PBE calculations with Quantum ESPRESSO locate the share of Ga replaced by Al giving Ga3InO6 (R3) a volume per atom of 10.796 Å³ (tolerance 0.050 Å³). Calculations are available only at 0, 33.3, 66.7 and 100 %.

Starting at 66.7 % gives 10.001 Å³.
Since the result is too low and a single run fixes no direction, 33.3 % is tried next and gives 10.399 Å³.
The last step did not go far enough. The next run, at 0 %, gives 10.780 Å³.
The result lies within tolerance, so the search stops after three runs.